Candidates: 11 crystals that contain barium. Wanted: a formation energy of -2.29 eV/atom, allowing 0.10 eV/atom. Each is calculated in turn with PBEsol in VASP 6.6.1. Earlier calculations already give the mean nearest-neighbour distance of every candidate. Listed below.

| candidate | structure | mean nearest-neighbour distance (Å) |
|---|---|---|
| BaSc2ZrO6 | P4/mmm | 2.135 |
| BaSrFe4P4 | Cmmm | 2.389 |
| BaS | zinc blende | 3.003 |
| Ba3GeSe4 | Pm-3m | 3.204 |
| BaS2 | C2/c | 2.445 |
| BaHg3 | Cu3Au type | 3.458 |
| BaSrHfTiO6 | P4/nmm | 2.151 |
| Ba3Sr3Sn2S2 | P-4m2 | 3.086 |
| Ba2SrSn3O9 | Cmmm | 2.218 |
| BaSrBi3Sb3 | P-4m2 | 3.478 |
| BaSrTaAlO6 | F-43m | 2.112 |

Guide for the search: among crystals that contain barium, the mean nearest-neighbour distance and the formation energy have mostly risen together in earlier results, a larger mean nearest-neighbour distance going with a higher formation energy.

For BaS2, taken first, the calculated formation energy is -1.50 eV/atom. That is above the target. Moved to a smaller mean nearest-neighbour distance with BaSrTaAlO6, at 2.112 Å. Result: -3.17 eV/atom. Linear estimate from the last two results: target near a mean nearest-neighbour distance of 2.287 Å. Closest remaining candidate is Ba2SrSn3O9 (2.218 Å). Result: -2.31 eV/atom. This crystal meets the target of -2.29 eV/atom. Search ended after three runs.